Progress report: pressure and the volume per atom of Al (fcc)

The question for Al (fcc) is at which pressure its volume per atom reaches 15.39 Å³, within 0.07 Å³. I am answering it with r2SCAN calculations in the unnamed plane-wave code. For this question I am limited to the settings -1, 0, 2.1, 4.5 and 15 GPa, and I cannot place runs between them.

I started at 2.1 GPa, which gives 15.57 Å³. The value so far was too high. Since pressure lowers the volume per atom, I moved to 15 GPa, on the side this points to, and obtained 14.06 Å³. The linear estimate from the last two runs is about 3.6 GPa. At 4.5 GPa, the nearest setting I can use, the result is 15.23 Å³. Neither 2.1 GPa nor 4.5 GPa gives a result within the tolerance, although they are neighbouring settings and the target of 15.39 Å³ lies between their results. The nearest I can get is 4.5 GPa, with 15.23 Å³. By a straight line between the two results, the target would be reached at about 3.4 GPa.